We seek the strain along [001] under uniaxial stress at which ZrHfO4 (P-4m2) attains a density of 7.93 g/cm³, within 0.01 g/cm³, using SevenNet-0 calculations in SevenNet. Calculations are, however, available only at 0, +0.8, +1.6 and +2.4 %, so the answer must be drawn from these settings alone.

Starting at 0 %, one obtains 8.04 g/cm³. +1.6 % is the setting taken next. The reasoning is straightforward: the value is at present too high, and stretching a crystal usually lowers its density. At +1.6 % the calculation gives 7.93 g/cm³. This agrees with the target of 7.93 g/cm³ to within the tolerance, and the search ends after two runs.